# Tuning the band gap of Pb6Te5Se (P2/m) by shear strain between [100] and [001]

For Pb6Te5Se (P2/m), the band gap should reach 0.53 eV, give or take 0.01 eV. The setting varied is the shear strain between [100] and [001], and each run uses PBE in CP2K. Runs are available only at the following settings: 0, +1.5, +3 and +4.5 %.

The search starts at +4.5 %, which gives 0.47 eV. Since the first value, taken at one end of the available settings, was too low, the remaining candidates all lie on a single side. Next comes +3 %, and it gives 0.53 eV. That is within the tolerance, so the search ends here.